Task: find which of 9 crystals that contain hafnium had a minimum direct gap of 4.17 eV, within 0.20 eV. The minimum direct gap was calculated with PBEsol in the unnamed plane-wave code, one candidate at a time. For each candidate the volume per atom had been calculated before. The table gives these values.

| candidate | structure | volume per atom (Å³) |
|---|---|---|
| SrHfO3 | cubic perovskite | 13.8 |
| HfSnO3 | R-3 | 17.3 |
| SrHfN2 | R-3m | 14.0 |
| Hf3N4 | Fd-3m | 13.0 |
| HfS2 | rutile | 22.1 |
| HfO2 | P2_1/c | 11.4 |
| SrHfO3 | I4/mcm | 13.5 |
| HfO2 | P4_2/nmc | 11.0 |
| HfO2 | CdI2 type | 13.4 |

Previous results for crystals that contain hafnium had shown that the minimum direct gap was mostly smaller where the volume per atom was larger. This was used to pick candidates.

Started with SrHfN2, which gave 0.74 eV. Below target, so the search went to HfO2 (P4_2/nmc), whose volume per atom of 11.0 Å³ is smaller. Result: 4.65 eV. A straight line through the last two results put the target at a volume per atom of about 11.4 Å³. Of those left, HfO2 (P2_1/c) came nearest (11.4 Å³) and gave 4.07 eV. The value fell within the tolerance, so the search ended with this crystal.